Using PBE in CP2K, I calculate the density of 12 crystals of space group I4/mmm that contain sulfur one by one until one comes to 3.87 g/cm³, within 0.20 g/cm³. The following table gives the known mean atomic mass of every candidate.

```json
[
  {"candidate": "Zr2Pb3S7", "mean atomic mass (u)": 86},
  {"candidate": "Mg3ZnSe2S2", "mean atomic mass (u)": 45},
  {"candidate": "Cd3Te2S", "mean atomic mass (u)": 104},
  {"candidate": "Sr2IrS2O2", "mean atomic mass (u)": 66},
  {"candidate": "Pb5Te4S", "mean atomic mass (u)": 158},
  {"candidate": "YCu2PS2", "mean atomic mass (u)": 52},
  {"candidate": "RbAgS", "mean atomic mass (u)": 75},
  {"candidate": "Bi2SO2", "mean atomic mass (u)": 96},
  {"candidate": "MgPb2SeS2", "mean atomic mass (u)": 97},
  {"candidate": "Ge3Se2S", "mean atomic mass (u)": 68},
  {"candidate": "NaAgS", "mean atomic mass (u)": 54},
  {"candidate": "Ba3Y2S6", "mean atomic mass (u)": 71}
]
```

In earlier results for crystals of space group I4/mmm that contain sulfur, the mean atomic mass and the density mostly rise together: a higher mean atomic mass usually means a higher density. I let this guide the search.

I begin the search with Bi2SO2 and obtain 8.62 g/cm³.

I need a lower value, so I go to a crystal with a lower mean atomic mass. For Mg3ZnSe2S2, with 45 u, I get 3.85 g/cm³.

With this result I have found the crystal I was looking for.